The question here is at which biaxial strain in the (001) plane the volume per atom of ZrHf2V (Imm2) comes to 20.484 Å³, to within 0.010 Å³. Calculations with PBE in VASP 6.6.1 are used to find it. Calculations can be run only at the settings -1, -0.5, 0, +0.5 and +1 %.

Our starting point is 0 %. There the result is 20.545 Å³.

The result is too high. Physics helps with the next choice here: stretching a crystal usually gives it more volume. Following this, we move to −0.5 %, which gives 20.477 Å³.

Since this falls within the tolerance, the search ends after two runs.